### On the biaxial strain in the (001) plane at which GaIn3Sb2As2 (P-4m2) attains a prescribed volume per atom

Calculations with VASP, using PBE, are employed to determine the biaxial strain in the (001) plane at which the volume per atom of GaIn3Sb2As2 (P-4m2) equals 31.188 Å³ to within 0.030 Å³. Calculations are, however, available only at -0.75, 0, +0.75 and +1.5 %, so the answer must be drawn from these settings alone.

We begin at 0 %, which gives 31.413 Å³. It is known that stretching a crystal usually gives it more volume. As the result obtained so far is too high, the search moves accordingly to −0.75 %, where the value is 31.173 Å³. With the target met to within the tolerance, nothing further is required. The runs, interpolated, suggest that 31.188 Å³ itself corresponds to approximately −0.703 %.